The question is which biaxial strain in the (001) plane gives CoCuTe3 (C2/m) a maximum atomic spin moment of 0.593 μB, to within 0.010 μB. I answered it with rev-vdW-DF2 calculations in VASP. Runs are only available at -2, -1, 0, +1 and +2 %.

First run at -1 %, result 0.532 μB. That is too low, and one run doesn't tell which way to go, so I tried -2 %: 0.456 μB. A linear estimate from the last two runs points to about -0.2 %, so I ran the nearest setting, 0 %: 0.594 μB. That meets the target of 0.593 μB within the tolerance, so no further runs are needed.